Surface energy of TiVC2 (P4/mmm) as a function of thickness of a film with (110) faces

At which thickness of a film with (110) faces does the surface energy of TiVC2 (P4/mmm) reach 1.551 J/m², within 0.002 J/m²? We answer this with calculations using PBEsol in the unnamed code. The available settings are 4.2, 8.4, 12.6 and 16.8 Å. Values between them cannot be run.

At 16.8 Å, the first run gives 1.545 J/m². The result of the first run, made at the edge of the range of settings, was below the target. This leaves settings on one side only. Of these, 8.4 Å is run next, with the result 1.557 J/m². Since the target falls between the values at 8.4 Å and 16.8 Å, we try 12.6 Å, between these two settings. The result is 1.552 J/m². This meets the target: at 12.6 Å, the result is 1.552 J/m².